We want to find the pressure at which Ni6Si2Ge (P-6) has a volume per atom of 10.556 Å³, give or take 0.050 Å³. To find it, we run r2SCAN calculations in the unnamed plane-wave code. The available settings are limited to 0, 5, 10, 15 and 20 GPa.

Our first try is at 0 GPa, which gives 11.088 Å³.

Our current value is too high, and pressure lowers the volume per atom. The search therefore moves to 10 GPa, which gives 10.559 Å³. This is close enough to the target, and no further runs are needed.